## The strain along [1-100] under uniaxial stress at which TaWC2 (R-3m) reaches a chosen Fermi velocity

Using PBE in VASP 6.6.1, we calculate the Fermi velocity of TaWC2 (R-3m) at several values of the strain along [1-100] under uniaxial stress until it reaches 7.24 ×10⁵ m/s, within 0.04 ×10⁵ m/s. Calculations are available only at -1.2, 0, +1.2 and +2.4 %, so the answer has to be chosen from among these settings.

A first calculation at 0 % yields 7.35 ×10⁵ m/s.

That lies above the target. To learn which way to move, we add a run at +2.4 %, which gives 6.97 ×10⁵ m/s.

A straight line through the last two runs reaches the target at about +0.7 %. The nearest available setting is +1.2 %, which gives 7.17 ×10⁵ m/s.

The search therefore stops without success. The results for 0 % and +1.2 %, two neighbouring settings, enclose 7.24 ×10⁵ m/s, but neither is within the tolerance. We report +1.2 % as the closest, with 7.17 ×10⁵ m/s, and note that a straight line between the two results reaches the target at about +0.7 %.